### Tuning the volume per atom of MgZnSe2 (P-4m2) by biaxial strain in the (100) plane

For MgZnSe2 (P-4m2), the aim is a volume per atom of 25.544 Å³ within 0.020 Å³, reached by varying the biaxial strain in the (100) plane. The runs use PBE in VASP 6.6.1. Runs can be carried out at -0.5, 0, +0.5 and +1 %, and at no other setting.

The opening run is made at −0.5 % and gives 25.087 Å³. It is known that stretching a crystal usually gives it more volume. As the result so far is too low, the search moves to +0.5 %, where the value is 25.390 Å³.

Following a straight line through the two latest results leads to about +1.01 %. The nearest setting, +1 %, produces 25.548 Å³. The target of 25.544 Å³ is thereby met within the tolerance, and the search ends after three runs.